## Surface energy as a selection criterion for films with (11-20) faces

Among 12 films with (11-20) faces, the one with a surface energy of 2.77 J/m², within 0.10 J/m², is sought. The surface energy is calculated with PET-MAD-S 1.6 in UPET 0.3.1 for one candidate at a time.

For each candidate, the mean nearest-neighbour distance obtained in earlier calculations is shown below.

| candidate | crystal structure | film | mean nearest-neighbour distance (Å) |
|---|---|---|---|
| TaSiC2(11-20) | R3m | 9.6 Å | 1.90 |
| ZnAlInS4(11-20) | R3m | 9.9 Å | 2.32 |
| Ga3SbP2(11-20) | P3m1 | 4.0 Å | 2.35 |
| CuPt(11-20) | R-3m | 8.2 Å | 2.57 |
| ZrHfTi2N4(11-20) | R-3m | 4.7 Å | 2.12 |
| Pb2TeSe(11-20) | R-3m | 8.9 Å | 2.91 |
| MgZnO2(11-20) | P3m1 | 6.5 Å | 1.90 |
| CaSi2(11-20) | CdI2 type | 9.7 Å | 2.61 |
| Pb5SeS4(11-20) | R-3m | 4.3 Å | 2.72 |
| ZrHf3N4(11-20) | R-3m | 6.4 Å | 2.15 |
| VMoN2(11-20) | P-6m2 | 7.1 Å | 2.03 |
| AlInSbAs(11-20) | P3m1 | 4.3 Å | 2.50 |

In earlier results for films with (11-20) faces, the surface energy is mostly lower when the mean nearest-neighbour distance is larger. The selection of candidates is based on this.

As the first candidate, ZrHfTi2N4(11-20) is calculated, and its surface energy comes out as 3.09 J/m². The last result exceeds the target. A candidate with a larger mean nearest-neighbour distance is therefore calculated: ZnAlInS4(11-20) (2.32 Å), which yields 0.47 J/m². A linear estimate from the last two results places the target near a mean nearest-neighbour distance of 2.14 Å. The closest remaining candidate is ZrHf3N4(11-20), at 2.15 Å, which yields 2.83 J/m². This is within the tolerance around the target of 2.77 J/m², so this crystal is the one sought. The search is ended after three runs.